At which biaxial strain in the (001) plane does the strain normal to the plane of CuF2 (P4_2/mnm) come to 2.1 %, within 0.3 %? This is answered with PBEsol in the unnamed plane-wave code. The available runs are limited to -2.4, -1.2, +1.2 and +2.4 %.

The first setting is -1.2 %. It gives 1.5 %.

The next run uses -2.4 % and gives 3.0 %. This choice follows from the last result, which was too low, and from the fact that a crystal that is stretched in a plane usually gets thinner across it.

Neither -2.4 % nor -1.2 % reaches 2.1 % within the tolerance, though the target lies between their results. These two settings are neighbours, so no setting fits. Of the two, -1.2 % is closer, with 1.5 %. A straight line through both results meets the target near -1.7 %.